## Tuning the ionisation energy of HfSn3Se8 (single layer) by share of Se replaced by S

The question is at which share of Se replaced by S the ionisation energy of HfSn3Se8 (single layer) reaches 6.768 eV, within 0.040 eV. I answer it with PBE calculations in GPAW 26.7.0. The crystal structures were relaxed beforehand with PBEsol. I can run the calculations only at the following settings: 0, 25, 62.5, 75 and 100 %.

At 75 %, the first calculation yields 6.369 eV.

With the value below the target and only one run done, I probe at 62.5 %. The result is 6.180 eV.

That was the wrong direction. Next I take 100 %, on the other side, with a result of 6.759 eV.

This is close enough to 6.768 eV, so no further run is needed.

The table below lists all runs described above, in the order in which I made them.

| share replaced (%) | ionisation energy (eV) |
|---|---|
| 75 | 6.369 |
| 62.5 | 6.180 |
| 100 | 6.759 |